**Picking a crystal by formation energy from crystals of space group Pmm2 that contain phosphorus**

I go through 14 crystals of space group Pmm2 that contain phosphorus one by one, calculating the formation energy with PBE in VASP, until one is within 0.010 eV/atom of -0.439 eV/atom. Earlier calculations give the following volume per atom for the candidates:

| candidate | volume per atom (Å³) |
|---|---|
| CoNiAsP | 13.2 |
| Ga4As3P | 23.0 |
| VMo3P4 | 14.3 |
| Al3InAsP3 | 22.8 |
| In2AsP | 28.0 |
| AlGaPN | 15.5 |
| ZnGeSbP | 24.9 |
| Al3InAs3P | 24.2 |
| Al4SbAs2P | 24.3 |
| AlGaInAsP2 | 23.5 |
| Al3InAs2P2 | 23.5 |
| Al3InSb2P2 | 26.5 |
| Al4GaInAs4P2 | 23.5 |
| Al3In3AsP5 | 23.9 |

I go by a trend from earlier results for crystals of space group Pmm2 that contain phosphorus: the ones with a larger volume per atom mostly also have a higher formation energy. The first crystal I calculate is In2AsP, with a formation energy of -0.230 eV/atom. The result is too high. Next is Al3InAsP3, with a volume per atom of 22.8 Å³, which is smaller. It gives -0.484 eV/atom. That is below the target. I move to a larger volume per atom and take Al3InAs3P (24.2 Å³), which gives -0.436 eV/atom. This is the crystal I was looking for, and the search ends after three runs.